At what strain along [100] under uniaxial stress does YBiTeO2 (I4mm) attain a density of 7.810 g/cm³, to within 0.007 g/cm³? Calculations with PET-OMat-S+D3(BJ) in UPET are used to answer this. Calculations are available only at the following settings: 0, +0.8, +1.6 and +2.4 %.

The first run, at 0 %, gives 7.881 g/cm³.

The result up to this point is too high. Given that stretching a crystal usually lowers its density, the setting +0.8 % is examined next. It gives 7.809 g/cm³. The target of 7.810 g/cm³ is thereby met within the tolerance, and the search stops here.